The task is to find the pressure at which the mean nearest-neighbour distance of HfAl2SnO6 (P4/mmm) reaches 1.9696 Å, within 0.0008 Å. PET-OMAD-S calculations in UPET 0.3.1 provide the answer. We can run calculations only at 0, 2, 4 and 6 GPa.

A first calculation at 0 GPa returns 1.9756 Å. The current result is too high, and pressure usually brings the atoms closer together. The search therefore tries 4 GPa next and obtains 1.9647 Å. The linear estimate from the last two runs puts the target near 2.2 GPa. We run the closest setting, 2 GPa, and get 1.9700 Å. That result meets the tolerance, and the search ends after three runs.